I want to find the share of P replaced by N at which TaNbP2 (C2) has a lattice parameter b of 11.458 Å, to within 0.060 Å. The runs use PET-OMat-S in UPET. The setup allows runs at 0, 33.3, 66.7, 83.3 and 100 %, with no settings in between or beyond these.

I start at 83.3 %, which gives 10.595 Å. The result lies below the target, and the direction is not yet known. A run at 33.3 % gives 11.203 Å. From the last two runs, a linear estimate gives 12 %. The closest setting available is 0 %, and it gives 11.444 Å. This meets the target of 11.458 Å within the tolerance, which ends the search.